A crystal with a given density of states near the Fermi level among crystals that contain tantalum

Goal: a density of states near the Fermi level of 1.460 states/eV per atom ± 0.050 states/eV per atom among 11 crystals that contain tantalum. Candidates are calculated one by one (WC, SIESTA). Each candidate's mean atomic mass is known beforehand and given below.

| candidate | mean atomic mass (u) |
|---|---|
| Ta3Nb (Cmmm) | 159 |
| TiTaCN (P4/mmm) | 64 |
| Ta4GeC3 (P-43m) | 104 |
| TaNb3 (Fm-3m) | 115 |
| TiTaSiGe (Pmmm) | 82 |
| TiTaC2 (R-3m) | 63 |
| TaNbC2 (P4/mmm) | 74 |
| TaAl (R-3m) | 104 |
| TaAl3 (I4/mmm) | 65 |
| TaCuRhRu (P4mm) | 112 |
| Ta2S5 (I4/mmm) | 75 |

For crystals that contain tantalum, earlier results link a higher mean atomic mass mostly to a higher density of states near the Fermi level. The next candidate is picked accordingly.

TiTaSiGe comes first and yields 0.479 states/eV per atom. Too low, hence Ta3Nb, with mean atomic mass 159 u, which is higher. It gives 1.421 states/eV per atom. This is the crystal sought. The search took two runs.